Which of 15 crystals of three elements has a transverse speed of sound of 3.18 km/s, within 0.08 km/s? To answer this, we run SevenNet-0 calculations in SevenNet, one candidate at a time. Each candidate's mean nearest-neighbour distance is known from earlier calculations. The values are as follows.

```
candidate	mean nearest-neighbour distance (Å)
Hf6TaC7 (R-3m)	2.3032
InBN2 (P-4m2)	1.8009
Zn2PBr (P-6m2)	2.5403
Mg3TeS2 (P3m1)	2.5222
ScGaO3 (C2/m)	1.9070
PtIrSi2 (Pmn2_1)	2.4117
Si3CO8 (C2)	1.5291
Rh2SiGe (P2_1/c)	2.4511
YbPd3Pt2 (Cmmm)	2.7395
Ga2Se2S (Cm)	2.3770
Zr2GeO6 (C222)	1.8554
ZrWC2 (P-6m2)	2.2541
Mg2Ni2Sn (P4/mbm)	2.5683
Al2WMo3 (P2/m)	2.6612
HfTiSi4 (P2/c)	2.5772
```

The choice follows a trend from earlier results. In crystals of three elements, the transverse speed of sound is mostly lower when the mean nearest-neighbour distance is larger.

The first candidate is Zn2PBr, and its transverse speed of sound is 1.95 km/s.

This is below the target, so we pick a crystal with a smaller mean nearest-neighbour distance next: ScGaO3, with a mean nearest-neighbour distance of 1.9070 Å. It gives 3.66 km/s.

This is above the target, so we pick a crystal with a larger mean nearest-neighbour distance next: ZrWC2, with a mean nearest-neighbour distance of 2.2541 Å. It gives 3.02 km/s.

For the target of 3.18 km/s, the rule and the results so far narrow the mean nearest-neighbour distance to the range between 1.9070 Å and 2.2541 Å. None of the remaining candidates lies in that range, so the search finds no crystal. ZrWC2's value of 3.02 km/s is the closest I obtain.